### On the biaxial strain in the (001) plane required for a chosen band gap in Ta3NbO10 (Pm)

At which biaxial strain in the (001) plane does the band gap of Ta3NbO10 (Pm) reach 2.206 eV, within 0.020 eV? Calculations with PBEsol in VASP 6.6.1 are used to find out. No setting other than -3.6, -2.4, -1.2 and 0 % is available for a run.

At 0 %, the starting point, the result is 1.853 eV. A value too low at the extreme setting leaves settings on one side only. Of these, -1.2 % comes next. Its result is 2.037 eV. A linear estimate from the last two results puts the target near -2.3 %. The closest setting available, -2.4 %, gives 2.112 eV. By a linear estimate from the two most recent runs, the target lies at about -3.9 %. At -3.6 %, the nearest available setting, the result is 2.212 eV. With the target at 2.206 eV, the result falls within the tolerance. The search therefore stops.